**Adjustment of biaxial strain in the (111) plane to reach the required density of ZrCu (CsCl type)**

Calculations with LDA in Quantum ESPRESSO 7.5 were run to find the biaxial strain in the (111) plane that brought the density of ZrCu (CsCl type) to 8.02 g/cm³ within 0.02 g/cm³. The calculations could be set up at -1.5, 0, +1.5 and +3 % and at no other settings.

The search started at 0 %, which gave 7.90 g/cm³. It was known that stretching a crystal usually lowers its density. As the current value was too low, the search moved to −1.5 %, which gave 8.02 g/cm³. That value lay within the tolerance, and the search was closed.